**Finding a crystal with a target volume per atom among crystals of three elements**

I looked for a crystal among 10 crystals of three elements whose volume per atom is 12.10 Å³ to within 0.40 Å³, computing one at a time with LDA in CP2K. The table gives the mean atomic mass, known beforehand for all candidates.

\begin{tabular}{lrr}
\hline
candidate & structure & mean atomic mass (u) \\
\hline
AlBN2 & P-3m1 & 16.45 \\
LaNi2Cu3 & Cmmm & 74.49 \\
Si4Ge7Sn & P3m1 & 61.62 \\
Mg4SiGe & R-3m & 32.99 \\
Sc3InN4 & I4/mmm & 38.21 \\
BSbN2 & P-3m1 & 40.15 \\
Si8Ge5C & R3m & 42.85 \\
Mg3Zn2O5 & I4/mmm & 28.37 \\
ScInN2 & R-3m & 46.95 \\
InAgSn2 & P-6m2 & 115.03 \\
\hline
\end{tabular}

Going by past results for crystals of three elements, those with a higher mean atomic mass mostly show a larger volume per atom, and the candidate is chosen accordingly.

Si8Ge5C goes first and gives a volume per atom of 18.94 Å³.

Since the value is too high, the next candidate is AlBN2, whose mean atomic mass is lower (16.45 u). Result: 11.82 Å³.

So this one matches 12.10 Å³, and the search ends here.